The question is which of 12 crystals of space group Pm-3m that contain chlorine has a shear modulus of 8.3 GPa, within 0.6 GPa. The shear modulus is calculated with PET-OMAD-S in UPET, one candidate at a time. Earlier calculations give the mean nearest-neighbour distance of every candidate, listed below.

| candidate | mean nearest-neighbour distance (Å) |
|---|---|
| K4H3Cl | 2.957 |
| Rb4BrCl3 | 3.314 |
| Cs4ClF3 | 3.147 |
| NaAg3Cl4 | 2.736 |
| Na4I3Cl | 3.128 |
| K4ClF3 | 2.828 |
| Li4HCl3 | 2.468 |
| K4Br3Cl | 3.241 |
| Li3AgCl4 | 2.622 |
| Li4H3Cl | 2.245 |
| Rb4ClF3 | 2.979 |
| Li4BrCl3 | 2.583 |

Earlier results for crystals of space group Pm-3m that contain chlorine show that those with a larger mean nearest-neighbour distance mostly have a lower shear modulus, which helps guide the choice.

1. I began with Na4I3Cl and got a shear modulus of 9.8 GPa.
2. Since the result is above the target, I picked Cs4ClF3, with a larger mean nearest-neighbour distance of 3.147 Å, and got 9.5 GPa.
3. That is too high, so a crystal with a larger mean nearest-neighbour distance comes next: K4Br3Cl, whose mean nearest-neighbour distance is 3.241 Å. It gives 8.3 GPa.

Close enough: this is the crystal that was wanted.